At which pressure does Na3Sb (P6_3/mmc) reach a minimum direct gap of 0.62 eV, within 0.01 eV? We answer this with PBE calculations in FLEUR MaX-R8.1. Geometries were relaxed with r2SCAN before the runs reported here. We can run at 0, 0.5, 1 and 1.5 GPa only.

We start at 0.5 GPa and obtain 0.51 eV.

The value is below the target. With only one point, the direction is unclear, so we try 1 GPa and get 0.57 eV.

Next, a linear estimate: about 1.42 GPa. The nearest available setting is 1.5 GPa, and it gives 0.62 eV.

The target of 0.62 eV is thus met within the tolerance after three runs.